Which of 9 crystals of three elements comes to an elastic constant C12 of 124.7 GPa, give or take 6.0 GPa? To find out, MACE-MPA-0 calculations in MACE are run for one candidate at a time.

Earlier calculations have already provided the volume per atom of every candidate, summarised in the table that follows.

| candidate | structure | volume per atom (Å³) |
|---|---|---|
| ZnSiO3 | R32 | 9.178 |
| NbAl5Ni4 | P4/mmm | 12.890 |
| Co2PtRh | P3m1 | 13.297 |
| Zn2HgS3 | P3m1 | 22.328 |
| Ge5Sn2Pb3 | I-4m2 | 30.665 |
| Ir4SiGe3 | I4mm | 15.169 |
| Co8Pd3Ir3 | P3m1 | 12.885 |
| Sn3Te2S | P-3m1 | 30.013 |
| Mg2PCl | R3m | 25.398 |

Earlier results for crystals of three elements point to a tendency for the elastic constant C12 to be lower when the volume per atom is larger, and the search makes use of this.

The calculation for Co8Pd3Ir3, the first candidate, yields an elastic constant C12 of 169.3 GPa. As the result is too high, the search moves to a larger volume per atom and takes Ir4SiGe3 (15.169 Å³), which comes out at 124.3 GPa. With this the result falls inside the tolerance, which identifies the crystal that was looked for.